Screening crystals of space group I4/mmm that contain fluorine for a given formation energy

The aim of this search is a formation energy of -2.89 eV/atom within 0.10 eV/atom among 14 crystals of space group I4/mmm that contain fluorine. The formation energy of each candidate was calculated individually with PBEsol in VASP 6.6.1.

The following table lists the mean atomic mass of each candidate, which was known before the search.

| candidate | mean atomic mass (u) |
|---|---|
| Sr2Ti2As2OF2 | 52.8 |
| Sr2TiN2F2 | 41.3 |
| Sr2Fe2S2OF2 | 45.0 |
| NaLi4F5 | 14.6 |
| Li4AgF5 | 23.1 |
| Mg3Br4F2 | 47.8 |
| Al2ClF5 | 23.1 |
| Ba2Ni2S2OF2 | 56.7 |
| Ba2Co2S2OF2 | 56.7 |
| Rb3RuF6 | 47.1 |
| Sr2Ti2P2OF2 | 43.0 |
| Au5Br4F | 132.3 |
| Cu5Br4F | 65.6 |
| Rb4SrMgZn2F12 | 40.6 |

Among crystals of space group I4/mmm that contain fluorine, a higher mean atomic mass has mostly gone with a higher formation energy in earlier results, and I chose candidates accordingly. The first candidate is Al2ClF5, whose formation energy comes out as -3.12 eV/atom. To raise the result, I turned to Rb4SrMgZn2F12, which has a higher mean atomic mass of 40.6 u. Its result is -2.94 eV/atom. That is within the tolerance of the target, and I stopped the search at this crystal.